We want to find the share of Al replaced by In that brings the maximum atomic spin moment of AlCo (NiAs type) to 0.55 μB, with a tolerance of 0.01 μB, using PBEsol calculations in VASP. In this exercise the calculations can be carried out only at the settings 0, 5.56, 12.5 and 25 %, so the answer must be chosen from among these values.

We begin at 12.5 % and obtain 0.65 μB. The value is above the target. Since one run alone does not show the direction, we try 25 % next and obtain 0.74 μB. We went the wrong way, so we now calculate at 5.56 %, on the opposite side, and get 0.62 μB. Since the last step helped but fell short, we go on to 0 %, which gives 0.56 μB. The result lies within the tolerance, and the search for 0.55 μB is complete after four runs.

The runs discussed so far are gathered here, listed in the order in which they were performed.

```
share replaced (%)  max. spin moment of an atom (μB)
12.5                                            0.65
25                                              0.74
5.56                                            0.62
0                                               0.56
```